This section looks for the biaxial strain in the (001) plane at which ZnGeN2 (Pna2_1) has a volume per atom of 11.32 Å³. A deviation of 0.04 Å³ is allowed. The calculations use PBE+D3 in CP2K 2026.2. Results can be computed for -2, -1, 0, +1 and +2 %, but not for any other setting.

The first calculation is at 0 %. The result is 11.68 Å³.

So far the result is too high. Since stretching a crystal usually gives it more volume, the next setting should be -1 %. The run with -1 % gives 11.50 Å³.

A linear estimate from the last two runs puts the target near -2.0 %. The closest setting I can use is -2 %. The result there is 11.32 Å³.

The result matches 11.32 Å³ within the tolerance. So the search stops after three runs.